We have 13 crystals that contain cobalt and want one whose density of states near the Fermi level is 0.211 states/eV per atom, plus or minus 0.020 states/eV per atom. One candidate at a time, we calculate it with MS-B86bl in VASP.

Each candidate's volume per atom is already known from earlier calculations, and the table shows them.

```
candidate           volume per atom (Å³)
VCo (CsCl type)                    12.07
TaAlCoRu (P4mm)                    13.78
MnCo2Pb (Heusler)                  13.98
AlCoNiIr (Pmmm)                    12.29
ZrCo (CsCl type)                   16.44
Al3Co (P6_3/mmc)                   13.99
ZrTaCo4Si4 (Cmmm)                  12.86
VCo3 (Cu3Au type)                  10.53
MnCo (CsCl type)                   11.44
TaAlCoIr (P4mm)                    13.61
TaAlCoPt (P4mm)                    13.74
Co3Pt (Cu3Au type)                 12.21
CoNi2PdSi4 (Pm)                    12.46
```

Among crystals that contain cobalt, a larger volume per atom has mostly gone with a lower density of states near the Fermi level in earlier results, so we can use the volume per atom as a guide.

First we calculate AlCoNiIr. The result is 0.721 states/eV per atom. The value is above the target, so we move to Al3Co, with its larger volume per atom of 13.99 Å³. It gives 0.208 states/eV per atom. This is close enough to the target of 0.211 states/eV per atom, so the search can stop with this crystal.